## Finding the share of S replaced by Te that gives Cd6SeS5 (Cm) the wanted transverse speed of sound

At which share of S replaced by Te does the transverse speed of sound of Cd6SeS5 (Cm) come to 2.82 km/s, within 0.05 km/s? We answer this with Stillinger-Weber calculations in LAMMPS. We can only run the calculation at 0, 20, 60, 80 and 100 %.

At 80 %, the first run gives 2.02 km/s. The result is too low, and with just one run the direction is unclear. We therefore try 60 %, which gives 2.16 km/s. The last step went the right way but not far enough, so we go further, to 20 %. That gives 2.56 km/s. The direction was right, the distance too short. A run further along at 0 % gives 2.82 km/s. This meets the target of 2.82 km/s within the tolerance, so no further runs are needed.